Suppose we want the volume per atom of Y2MgNiAg (Cmmm) to be 22.48 Å³, give or take 0.06 Å³. What biaxial strain in the (100) plane is needed? Calculations with PET-OMat-S, using UPET, will tell us. Runs are possible at 0, +1.5, +3 and +4.5 %, and at no other settings in between or beyond these.

Starting at +4.5 %, we obtain 23.60 Å³. So far the value is too high. Since stretching a crystal usually gives it more volume, the next setting to try is +1.5 %, which gives 22.83 Å³. A straight line through the last two runs reaches the target at about +0.1 %. The nearest setting available is 0 %, which gives 22.48 Å³. This is near enough to 22.48 Å³, so we stop after three runs.